The aim of this search is to find the biaxial strain in the (0001) plane at which the volume per atom of Cr4AlGaC2 (P-6m2) reaches 11.29 Å³, within 0.01 Å³. The question is answered with PBE calculations in GPAW 26.7.0. The calculations are possible at the settings -1, -0.5, 0, +0.5 and +1 % and at no others.

The search begins at 0 %, where the result is 11.14 Å³. So far the value is too low. Since stretching a crystal usually gives it more volume, the next setting should lie on the side that corrects this, and +1 % was chosen. It gave 11.29 Å³. The value now agrees with the target of 11.29 Å³ within the tolerance, and the search is complete after two runs.